## Finding the right pressure for a chosen minimum direct gap in Cd3HgTe4 (P-43m)

The goal is a minimum direct gap of 0.76 eV for Cd3HgTe4 (P-43m), give or take 0.02 eV. The question is what pressure gets there. We use SCAN calculations in VASP 6.6.1 to find out. The atom positions and cell shapes come from an earlier relaxation with PBEsol. Runs were possible at a fixed set of settings only. These were 0, 2, 4 and 8 GPa.

A first calculation at 0 GPa gives 0.46 eV. A value that is too low at an end of the range leaves just one direction to go. So the search moves to 2 GPa. This run gives 0.56 eV.

The value moved toward the target but stopped short. The next run, at 4 GPa, gives 0.64 eV. Fitting a straight line to the last two runs gives about 7.0 GPa. So the next run is at 8 GPa. It gives 0.77 eV. That meets the target of 0.76 eV, so the search is over.